From a set of 8 crystals that contain indium, a crystal with a Young's modulus of 374.52 GPa (tolerance 10.00 GPa) is sought. The calculations are carried out with r2SCAN+rVV10 in VASP 6.6.1, for one candidate at a time.

The table below shows the mean nearest-neighbour distance of each candidate, as obtained in earlier calculations.

| candidate | structure | mean nearest-neighbour distance (Å) |
|---|---|---|
| Sc2GaInN4 | Cmmm | 2.20 |
| InBSbP | R3m | 2.19 |
| InSiTe3 | P-31m | 2.57 |
| La3InO | Pm-3m | 2.74 |
| In4AsN3 | P-43m | 2.25 |
| GaInN2 | R-3m | 2.19 |
| InSb | wurtzite | 2.82 |
| Sc2AlInN4 | Cmmm | 2.17 |

For crystals that contain indium, previous results show a tendency for the Young's modulus to be lower where the mean nearest-neighbour distance is larger. This is used to guide the search.

The search begins with InBSbP, for which the calculated Young's modulus is 121.73 GPa.

Too low. The search turns to Sc2AlInN4, whose mean nearest-neighbour distance of 2.17 Å is smaller, and finds 368.08 GPa.

With this result inside the tolerance, the crystal sought has been found after two runs.